## Screening films with (110) faces for surface energy

Problem: find one of 8 films with (110) faces with a surface energy of 0.72 J/m², allowing 0.09 J/m². Calculations use PBEsol in GPAW, one candidate at a time.

Values of mean nearest-neighbour distance for the candidates, known from earlier calculations, are given in the table.

| candidate | crystal structure | film | mean nearest-neighbour distance (Å) |
|---|---|---|---|
| TaNbP2(110) | Pmm2 | 10.5 Å | 2.466 |
| HfNiSi(110) | half-Heusler | 10.1 Å | 2.412 |
| LiCdAg2(110) | Heusler | 9.1 Å | 2.767 |
| AlFeCoNi(110) | P4mm | 6.1 Å | 2.387 |
| Cs(110) | fcc | 10.7 Å | 5.277 |
| GeSnTeSe(110) | P4mm | 5.9 Å | 2.645 |
| CrCo2Si(110) | Heusler | 3.9 Å | 2.341 |
| MgSe(110) | zinc blende | 6.3 Å | 2.519 |

The choice is guided by a trend seen in earlier results for films with (110) faces: a larger mean nearest-neighbour distance mostly comes with a lower surface energy.

1. We begin with AlFeCoNi(110) and obtain 2.01 J/m².
2. The value exceeds the target, so the choice moves to a larger mean nearest-neighbour distance. LiCdAg2(110) (2.767 Å) gives 0.88 J/m².
3. This result is too high. A crystal with a larger mean nearest-neighbour distance is tried next. That is Cs(110), with a mean nearest-neighbour distance of 5.277 Å. It gives 0.08 J/m².

After three runs, the interval for mean nearest-neighbour distance has narrowed to 2.767 Å to 5.277 Å. This follows from the results and from the rule used to choose each candidate. Since no untried candidate lies in the interval, no further run is made. The closest value found was 0.88 J/m², obtained for LiCdAg2(110).